Sought: one of 11 crystals of space group I4/mcm with a linear thermal expansion coefficient at 300 K of 14 ×10⁻⁶/K, within 1 ×10⁻⁶/K. Candidates are calculated one at a time with PBEsol in VASP.

Values of the bulk modulus, taken from earlier calculations, are listed for all candidates.

| candidate | bulk modulus (GPa) |
|---|---|
| Ta2Co | 240.96 |
| Hf2Ge | 144.53 |
| KHF2 | 29.21 |
| Ti2Fe | 156.60 |
| KBrF4 | 22.10 |
| KInSe2 | 23.22 |
| Al2Cu | 108.73 |
| BaZrO3 | 156.87 |
| KInTe2 | 19.24 |
| GaPt3 | 246.55 |
| Hf2Si | 150.87 |

For crystals of space group I4/mcm, earlier results link a higher bulk modulus to a smaller linear thermal expansion coefficient at 300 K in most cases. The choice follows this rule. Starting with KBrF4 gives a linear thermal expansion coefficient at 300 K of 42 ×10⁻⁶/K. This is too high, so the next candidate has a higher bulk modulus: BaZrO3, with 156.87 GPa. It gives 9 ×10⁻⁶/K. The last two results, joined by a straight line, suggest a bulk modulus of about 136.45 GPa. The nearest candidate still available is Hf2Ge at 144.53 GPa. It gives 8 ×10⁻⁶/K. The rule of thumb fails for Hf2Ge, whose result lies further from the target. The bulk modulus is not the only factor. Since the value was too low, Al2Cu was calculated next, as its bulk modulus of 108.73 GPa was lower. The result was 15 ×10⁻⁶/K. This meets the target within the tolerance, so the search ends here with this crystal.